### Electron affinity across films with (010) faces that contain oxygen: locating a target value

The search covers 13 films with (010) faces that contain oxygen, looking for an electron affinity of 3.8 eV with a tolerance of 0.2 eV. Each candidate is calculated separately with PBE in CP2K. The crystal structures had been relaxed beforehand with PBEsol.

Earlier calculations give the band gap of each candidate, listed in the table below.

```
candidate      crystal structure    film  band gap (eV)
Ag2O3(010)                  Fdd2   9.6 Å           0.16
Ca2SnO4(010)                Pbam  14.5 Å           2.75
ZrO2(010)                 P2_1/c   7.8 Å           2.20
Mg3ZnO4(010)                C2/m   4.5 Å           0.56
LaYO3(010)                  C2/m   5.7 Å           2.37
BaSr4O5(010)                Immm   5.2 Å           2.19
GaBSO2(010)                 Ima2  18.0 Å           1.17
Au2O3(010)                  Fdd2   9.6 Å           0.21
KY2AgO4(010)                C2/m   3.4 Å           2.09
ZrHfO4(010)               P2_1/m   3.4 Å           4.36
SnSiO4(010)                 Cmmm   9.7 Å           1.37
MgZnCdO3(010)                 Cm   8.3 Å           1.33
ScTaO4(010)                 P2/c  11.4 Å           4.04
```

Earlier results for films with (010) faces that contain oxygen show that those with a larger band gap mostly have a smaller electron affinity, and this guides the choice of candidates.

Calculation starts with ScTaO4(010), whose electron affinity comes out at 3.0 eV. The next candidate, Ca2SnO4(010), has a smaller band gap of 2.75 eV, chosen because the last result was too low. Its result is 2.3 eV. The step to Ca2SnO4(010) led away from the target, against the rule of thumb, so the band gap cannot be the whole story. The search carries on. The next candidate, KY2AgO4(010), has a smaller band gap of 2.09 eV, chosen because the last result was too low. Its result is 1.7 eV. Against the rule of thumb, the value for KY2AgO4(010) is further from the target than before. The band gap is therefore not all that counts, and further candidates follow. With the result below the target, the search moves to a smaller band gap and takes Mg3ZnO4(010) (0.56 eV), which gives 3.7 eV. This is the crystal that matches 3.8 eV, found after four runs.